Of 9 crystals of space group I4/mmm that contain nitrogen, the one whose density of states near the Fermi level equals 0.237 states/eV per atom to within 0.009 states/eV per atom is to be identified. Calculations are done singly, with PBEsol using CP2K.

For each candidate, the mean nearest-neighbour distance is available from earlier work and is summarised here.

```
candidate  mean nearest-neighbour distance (Å)
TiV2N3                                   2.018
Hf2TiN2O                                 2.176
TiTa2N3                                  2.123
Ti2MoN3                                  2.103
W2MoN3                                   2.118
TiNb2N3                                  2.131
ZrMo2CN2                                 2.133
ZrHf2CN2                                 2.261
Ti2WN3                                   2.097
```

Among crystals of space group I4/mmm that contain nitrogen, a larger mean nearest-neighbour distance has in earlier results mostly gone with a lower density of states near the Fermi level, and the selection is made accordingly.

For W2MoN3, the first candidate, the calculation gave 0.308 states/eV per atom. The result exceeds the target. The next candidate is therefore ZrMo2CN2, whose mean nearest-neighbour distance is larger at 2.133 Å. Its result was 0.537 states/eV per atom. The rule of thumb did not hold for ZrMo2CN2, whose result lies further from the target. The mean nearest-neighbour distance alone is not decisive, so the search proceeds. As the value is too high, the search moved to a larger mean nearest-neighbour distance, choosing ZrHf2CN2 (2.261 Å). The calculation gave 0.231 states/eV per atom. The result matches the target of 0.237 states/eV per atom, so this is the crystal that was looked for. The search took three runs.